Search among crystals with the bcc structure for a target elastic constant C44

The task is to find which of 9 crystals with the bcc structure has an elastic constant C44 of 104 GPa, within 4 GPa. The elastic constant C44 is calculated for one candidate at a time, with PBE in SIESTA.

The table shows the mean nearest-neighbour distance for each candidate. These values were obtained in earlier calculations.

| candidate | mean nearest-neighbour distance (Å) |
|---|---|
| Na | 3.6197 |
| Cr | 2.4682 |
| Sc | 3.1772 |
| Ag | 2.8675 |
| Ba | 4.1912 |
| Mg | 3.0918 |
| Tl | 3.4682 |
| Mn | 2.4257 |
| Li | 2.9505 |

Within crystals with the bcc structure, the elastic constant C44 is mostly lower where the mean nearest-neighbour distance is larger. This rule from earlier results directs the search.

1. The search starts with Ag. The result is 61 GPa.
2. The result is too low. So the search turns to a smaller mean nearest-neighbour distance. The choice is Mn, at 2.4257 Å. Its result is 132 GPa.
3. A linear estimate from the last two results gives a mean nearest-neighbour distance of about 2.5999 Å. The closest remaining candidate is Cr, with 2.4682 Å. Its result is 103 GPa.

The target of 104 GPa is reached within the tolerance. This crystal is the answer, found after three runs.